Goal: among 8 films with (001) faces, one with a maximum atomic spin moment of 1.934 μB, within 0.080 μB. Candidates run one by one with WC in Quantum ESPRESSO. Geometries come from an earlier relaxation with PBEsol.

The table gives the density of states near the Fermi level of each candidate, taken from earlier calculations.

| candidate | crystal structure | film | DOS within 0.2 eV of the Fermi level (states/eV per atom) |
|---|---|---|---|
| MnP(001) | Pnma | 11.6 Å | 0.645 |
| ZrTiCo(001) | – | 10 Å, Zr at the surface | 1.111 |
| Ti2Co(001) | – | 10 Å, Ti at the surface | 1.383 |
| TiVCo(001) | – | 10 Å, V at the surface | 1.815 |
| Cr5Se4O6(001) | – | 7 Å, Se at the surface | 0.501 |
| Cr5S4O6(001) | – | 7 Å, S at the surface | 0.326 |
| TiNbCo(001) | – | 10 Å, Nb at the surface | 1.863 |
| CrO2(001) | – | 7 Å, O at the surface | 0.159 |

Among films with (001) faces, a higher density of states near the Fermi level has mostly gone with a smaller maximum atomic spin moment in earlier results. The choice follows this.

Beginning with Cr5Se4O6(001), the result is 2.039 μB. This is too high, so a crystal with a higher density of states near the Fermi level is taken next: MnP(001), whose density of states near the Fermi level is 0.645 states/eV per atom. It gives 1.983 μB. That meets the target. The search ends with this crystal after two runs.